We want to find the pressure at which the basal-plane product of resistivity and mean free path of Ru (hcp) comes to 5.05 ×10⁻¹⁶ Ω m², to within 0.01 ×10⁻¹⁶ Ω m², using r2SCAN calculations in the unnamed code. The calculations can be done at 0, 2.5, 5, 7.5 and 10 GPa and at no other settings.

Our first calculation was done at 0 GPa. It gives 5.16 ×10⁻¹⁶ Ω m². The first run already used the setting at the end of the range, and its value came out too high. Only settings on one side remain, so the next run used 2.5 GPa, which gave 5.13 ×10⁻¹⁶ Ω m². A linear estimate from the two most recent runs gives about 9.2 GPa. The nearest available setting is 10 GPa, which yields 5.05 ×10⁻¹⁶ Ω m². This lies close enough to the target value of 5.05 ×10⁻¹⁶ Ω m², so no further runs are needed.